Calculations with SevenNet-l3i5 in SevenNet 0.13.0 were used to find the strain along [110] under uniaxial stress at which HfNbO4 (P-4m2) has a density of 8.22 g/cm³, within 0.01 g/cm³. Only the settings -3.6, -2.4, -1.2 and 0 % can be computed.

At −1.2 %, the first calculation gave 8.25 g/cm³.
So far the result is too high. It is known that stretching a crystal usually lowers its density. The search therefore moves to 0 %. There the value is 8.22 g/cm³.
The target of 8.22 g/cm³ was met at 0 %, with 8.22 g/cm³, after two runs.